### Volume per atom of Al2GaN3 (P3m1) as a function of biaxial strain in the (10-10) plane

At what biaxial strain in the (10-10) plane does the volume per atom of Al2GaN3 (P3m1) reach 10.887 Å³, within 0.020 Å³? Calculations with PBEsol in VASP answer this. Each run must use one of the listed settings. These are -0.75, 0, +0.75 and +1.5 %.

The search begins at 0 %, with a result of 10.776 Å³. We know that stretching a crystal usually gives it more volume. The current value is too low. This points to +1.5 % as the next setting. The result is 10.999 Å³. Draw a straight line through the last two results. It hits the target at about +0.75 %. We run the nearest setting, +0.75 %, and get 10.888 Å³. That is close enough to 10.887 Å³. The search stops after three runs.